# Adjusting biaxial strain in the (010) plane to reach a chosen minimum direct gap in SiGeO4 (P2_1/c)

Here the biaxial strain in the (010) plane is varied until the calculated minimum direct gap of SiGeO4 (P2_1/c) lies within 0.050 eV of 3.157 eV. All runs use PBE in VASP. No runs can be made between the listed settings, which are -2.4, -1.2, 0, +1.2 and +2.4 %.

The search begins at 0 %, where the calculation gives 2.646 eV.

Because the result is too low and one run cannot tell which way to go, -1.2 % is tried as a second setting, giving 2.888 eV.

A straight line through the last two runs reaches the target at about -2.5 %. The nearest available setting is -2.4 %, which gives 3.166 eV.

This result lies within the tolerance around the target of 3.157 eV, so the search stops here after three runs.